Calculations with PBEsol in VASP are used to find the biaxial strain in the (0001) plane at which the minimum direct gap of ScGa2InO6 (P-3m1) equals 2.23 eV within 0.01 eV. The available settings are -2, -1, 0, +1 and +2 %. No other setting can be run.

A first run at 0 % yields 2.30 eV. Since the result is too high and a single run says nothing about direction, +1 % is tried next. The result is 2.26 eV. By a straight line through the last two runs, the target lies at about +1.7 %. Taking the nearest setting, +2 %, the result is 2.23 eV. That result is within the tolerance, and the search stops after three runs.